### Search over pressure for a chosen lattice parameter c in TaGa3 (I4/mmm)

The lattice parameter c of TaGa3 (I4/mmm) is to be brought to 8.692 Å (tolerance 0.009 Å) by varying the pressure. Each run uses PBE in GPAW 26.7.0. Only the following settings are open for runs: 0, 3, 6 and 9 GPa.

The first calculation, at 0 GPa, yields 8.761 Å.

Current value: too high. Since pressure usually shortens the lattice parameters, the next setting is 3 GPa. Result: 8.693 Å. The target was 8.692 Å, and this result is within tolerance. Done.